Among 11 crystals that contain silicon, a crystal is sought whose effective electron mass lies within 0.080 mₑ of 0.511 mₑ. The effective electron mass is obtained candidate by candidate from PBE calculations in SIESTA 5.4.2. The structures used here were relaxed beforehand with LDA. The band gap of each candidate is known from earlier calculations and is listed below.

| candidate | structure | band gap (eV) |
|---|---|---|
| Y2Si3O9 | P6_3/mcm | 4.881 |
| YNbSiGeO8 | I-4m2 | 2.957 |
| ZrSi5N8 | Pm | 2.645 |
| Lu2Si3O9 | P6_3/mcm | 4.618 |
| ScNbSiGeO8 | I-4m2 | 3.170 |
| SiGeSnN4 | P2_1/m | 1.945 |
| In2Si3O9 | P6_3/mcm | 2.355 |
| Si5PbN8 | Pm | 1.839 |
| TiSi8SnC10 | Pm | 1.321 |
| Si4SnC5 | R3m | 0.335 |
| LuNbSiGeO8 | I-4m2 | 3.040 |

Among crystals that contain silicon, earlier results indicate that a larger band gap mostly goes with a larger effective electron mass. The selection of candidates is guided accordingly.

The search started from YNbSiGeO8, for which the calculated effective electron mass is 2.342 mₑ. The result lies above the target. Accordingly, TiSi8SnC10 was selected, whose band gap of 1.321 eV is smaller. Its calculation yielded 0.435 mₑ. The calculation for TiSi8SnC10 gave 0.435 mₑ, which meets the target. This completes the search after two runs.